To determine the biaxial strain in the (001) plane that gives TaWMo2 (P2/m) a volume per atom of 16.60 Å³ (within 0.03 Å³), I performed calculations with r2SCAN in VASP. The available data are limited to the settings -2, -1, 0, +1 and +2 %.

The first run, at 0 %, gives 16.25 Å³. The search has so far produced a value that is too low. As stretching a crystal usually gives it more volume, the setting to try next is +1 %. Its result is 16.43 Å³. On a linear estimate from the last two runs, the target lies at about +1.9 %. The next run was therefore at +2 %, which is as close as the settings allow, and it gives 16.61 Å³. With 16.61 Å³ at +2 %, the target is reached, after three runs in all.